**Matching a target band gap within crystals of space group Cm that contain arsenic**

Using LAK in VASP, we calculate the band gap of 12 crystals of space group Cm that contain arsenic one by one until one comes within 0.060 eV of 1.473 eV. The structures used here come from an earlier relaxation with r2SCAN. The table below gives the mean atomic mass of each candidate, which is known beforehand.

| candidate | mean atomic mass (u) |
|---|---|
| Al3SbAs2 | 58.76 |
| Ga6AsN5 | 46.94 |
| Ta3NbAsP3 | 100.45 |
| Al2InBi2As | 110.28 |
| In3SbAsN | 92.52 |
| AlIn5As6 | 87.55 |
| TaNbAs2 | 105.92 |
| Ga5SbAs3P | 72.61 |
| In5SbAs3P | 95.16 |
| Al4In2Sb4AsP | 77.54 |
| GaInAsP | 72.61 |
| Al5SbAs3P | 51.24 |

The choice is guided by a trend seen in earlier results for crystals of space group Cm that contain arsenic: the ones with a higher mean atomic mass mostly have a smaller band gap. We start with Al5SbAs3P, which gives 1.562 eV. That is too high. The next candidate, Al3SbAs2, has a higher mean atomic mass (58.76 u) and gives 1.448 eV. So this crystal matches within the tolerance, and the search stops here.